Which share of Si replaced by Zn gives TiTaW2Si4 (Pmm2) a distance to the site's neighbours of 2.87 Å, to within 0.01 Å? This is determined by calculations with SevenNet-l3i5 in SevenNet. The available settings are 0, 6.25, 12.5 and 25 %, and runs at any other setting are not possible.

Starting at 0 % gives 2.79 Å. The value from the first run, taken at a range limit, is under the target. The search continues on the one open side with 6.25 %, which gives 2.80 Å. The last step went in the right direction but not far enough. The next run, at 12.5 %, goes further and gives 2.85 Å. Not yet far enough. The search continues to 25 %, where the result is 2.87 Å. This matches the target within tolerance. Four runs in total.

The table lists every run above in the order of execution.

```
share replaced (%)  mean distance to neighbours (Å)
0                                              2.79
6.25                                           2.80
12.5                                           2.85
25                                             2.87
```